## Finding the biaxial strain in the (001) plane at which TiAl2 (Cmmm) has a desired in-plane stress

The aim was to find the biaxial strain in the (001) plane at which TiAl2 (Cmmm) attained an in-plane stress of 3.1 GPa within 0.4 GPa. Calculations were performed with LDA in GPAW. Only the settings -1.5, -0.75, +0.75 and +1.5 % were available for the calculations.

A first calculation was performed at -1.5 % and yielded -3.8 GPa. The next step followed from the fact that more stretching needs more tensile stress. Given that the value so far was too low, +0.75 % was evaluated and produced 1.7 GPa. A linear estimate from the last two runs placed the target near +1.32 %. The run at +1.5 %, the closest available setting, yielded 3.3 GPa. The run at +1.5 % gave 3.3 GPa, which met the target of 3.1 GPa, after three runs in total.